**Which of the single layers that contain carbon has the wanted electron affinity: work so far**

Using PBEsol in VASP, we calculate the electron affinity of 9 single layers that contain carbon one at a time until we find one at 2.995 eV, within 0.080 eV. For each candidate, the band gap is known from previous calculations, as listed below.

| candidate | band gap (eV) |
|---|---|
| VPC2 | 0.31 |
| Si3C5 | 1.40 |
| SiGe10P12C | 1.21 |
| Si5C3 | 1.30 |
| GeC | 2.11 |
| GeSnC2 | 1.75 |
| C | 0.00 |
| Ge5P6C | 0.62 |
| SnC | 1.13 |

We let earlier results guide the search. For single layers that contain carbon, those with a larger band gap have mostly shown a smaller electron affinity. Our first calculation was for Ge5P6C. Its electron affinity is 5.031 eV. The result is above the target, which points to a crystal with a larger band gap. Next is GeC (2.11 eV), giving 2.791 eV. A straight line through the last two results puts the target at a band gap of about 1.97 eV. Of the remaining candidates, GeSnC2 (1.75 eV) comes nearest, and it gives 2.987 eV. This crystal is the one we were looking for, so the search stops here.